The biaxial strain in the (0001) plane at which the mean nearest-neighbour distance of SiGe3O8 (R-3) reaches 1.825 Å, within 0.003 Å, is determined from SevenNet-l3i5 calculations performed with SevenNet. The search was confined to the discrete settings -2.4, -1.2, 0, +1.2 and +2.4 %.

A value of 1.841 Å results from the initial calculation at −1.2 %.

Because stretching a crystal usually moves its atoms apart and the current value was too high, −2.4 % was chosen for the next run, giving 1.824 Å. The result falls within the tolerance, and the search was terminated at this point.